Calculations with LDA in SIESTA 5.4.2, carried out for one candidate at a time, are used to find which of 13 crystals that contain tin has a maximum atomic spin moment of 3.011 μB within 0.100 μB. The calculations start from structures that had already been relaxed with PBE. Earlier calculations give the density of states near the Fermi level of each candidate, as listed in the following table.

| candidate | DOS within 0.2 eV of the Fermi level (states/eV per atom) |
|---|---|
| CoAg2Sn (Heusler) | 1.517 |
| MnNi2Sn (Heusler) | 0.669 |
| CdCuSn2O4 (Imm2) | 0.362 |
| Cr2MoSn6 (C222) | 0.757 |
| Mn2CoSn (F-43m) | 1.526 |
| Sr2RuSnO6 (C2/m) | 0.495 |
| Sr2RuSnO6 (Fm-3m) | 0.455 |
| Sr2RuSnO6 (I4/m) | 0.467 |
| CoNiSn2 (Pmm2) | 0.634 |
| Mn3Ni3Sn2 (Pm) | 0.791 |
| FeAgSnSb (Pmn2_1) | 0.859 |
| CoAgSnSb (Pmn2_1) | 0.681 |
| MnCo2RuSn2 (P-3m1) | 0.498 |

Earlier calculations on crystals that contain tin indicate that density of states near the Fermi level and maximum atomic spin moment mostly rise together: a higher density of states near the Fermi level usually accompanies a larger maximum atomic spin moment. The candidates are chosen accordingly.

Calculated first, CoAg2Sn has a maximum atomic spin moment of 1.527 μB. The value lies below the target. The search therefore moves to Mn2CoSn, with a higher density of states near the Fermi level of 1.526 states/eV per atom, and obtains 2.979 μB. With its result inside the tolerance, this crystal is the one sought, and no further candidates are examined.